# Search over pressure for a target lattice parameter a of GeSnSb4Te8 (R-3m)

The question addressed is at which pressure the lattice parameter a of GeSnSb4Te8 (R-3m) reaches 4.271 Å, within 0.005 Å. This is answered by LDA calculations in CP2K. The choice of setting is confined to 0, 1.5, 3 and 4.5 GPa, as runs cannot be performed anywhere else.

A first run was made at 1.5 GPa, giving 4.237 Å. It is known that pressure usually shortens the lattice parameters. As the current value is too low, 0 GPa is chosen for the next run, and a value of 4.274 Å is obtained. As the target is reached within the tolerance, the search is stopped. Two runs were made in all.